**LaYTaNbO8 (P2): dependence of the density on biaxial strain in the (001) plane**

Calculations with PBE in CP2K were used to find the biaxial strain in the (001) plane that brings the density of LaYTaNbO8 (P2) to 6.44 g/cm³ within 0.01 g/cm³. The computed settings are restricted to -0.75, 0, +0.75 and +1.5 %.

Starting at 0 %, the calculation gives 6.56 g/cm³. It is known that stretching a crystal usually lowers its density. As the value so far is too high, the next run used +0.75 % and yielded 6.50 g/cm³.

A linear estimate based on the last two runs gives about +1.50 %. Of the available settings, +1.5 % is closest. It yields 6.44 g/cm³. With this result inside the tolerance, the search is complete. It required three runs.